Searching crystals that contain nickel for a target density

Among 12 crystals that contain nickel, the search looks for a density of 5.2 g/cm³, within 0.2 g/cm³. Each candidate receives its own calculation with PBE in VASP 6.6.1. For every candidate, the mean atomic mass is already known and appears in the table.

| candidate | mean atomic mass (u) |
|---|---|
| Mn2Fe3Ni4Pd (P4mm) | 61.86 |
| FeCo3Ni3Ru (Pmm2) | 63.72 |
| NiIrSi2 (Pmm2) | 76.77 |
| Ti4NiPt3Si4 (P-43m) | 78.98 |
| NiRuSiGe (P4mm) | 65.12 |
| Ni2TeO6 (P4_2/mnm) | 37.89 |
| Cr2NiO4 (spinel) | 32.38 |
| CoNi3Si3Ge (Pm) | 48.99 |
| FeNi2 (Cmmm) | 57.74 |
| FeCo2NiB2 (Cm) | 42.34 |
| Al4NiAg3 (R-3m) | 61.28 |
| Ni3Pt5 (Cmm2) | 143.93 |

In earlier results for crystals that contain nickel, the density is mostly higher when the mean atomic mass is higher. The candidates are chosen with this in mind. Starting with FeCo2NiB2, the search obtains 8.0 g/cm³. Too high. A candidate with a lower mean atomic mass follows, namely Cr2NiO4 at 32.38 u, and yields 5.2 g/cm³. The crystal therefore fits the target, which ends the search.